### Finding the pressure that gives SrAl2Si2 (P-3m1) a set density

Goal: a density of 2.95 g/cm³ ± 0.01 g/cm³ for SrAl2Si2 (P-3m1), by varying the pressure. Calculations: LAK, VASP 6.6.1. Only the settings 0, 1.5, 3 and 6 GPa are available for runs.

At 0 GPa: 2.88 g/cm³.
Because pressure raises the density, a value that is too low calls for 1.5 GPa. Result: 2.94 g/cm³.
The target of 2.95 g/cm³ is met within the tolerance, and the search stops here.